At which biaxial strain in the (001) plane does the electronic permittivity of GaN (zinc blende) come to 5.94, give or take 0.01? We answer this with PBEsol runs in VASP 6.6.1. The available settings are limited to -2.4, -1.2, 0, +1.2 and +2.4 %, and the answer must be sought among these.

Run 1 at +2.4 % gives 6.11. Since the first run already used an extreme setting and its value was too high, the search can only move one way. +1.2 % is next and gives 6.01. Going by a linear estimate, about +0.4 %. The nearest setting is 0 %, giving 5.94. That matches 5.94 within the tolerance. Search finished.